### Finding the pressure that gives Zn4SiGeSn2O12 (R3) a target volume per atom

I searched for the pressure that gives Zn4SiGeSn2O12 (R3) a volume per atom of 10.0 Å³, accepting a deviation of 0.1 Å³. All runs used SevenNet-0 with SevenNet. The available settings are limited to 0, 2.5, 5 and 10 GPa, so the answer has to be taken from among these.

At 5 GPa, the calculation gives 10.3 Å³.

At this point the result is too high. It is known that pressure lowers the volume per atom, so the search moves to 10 GPa. This gives 10.0 Å³. The result is within the tolerance, which ends the search after two runs.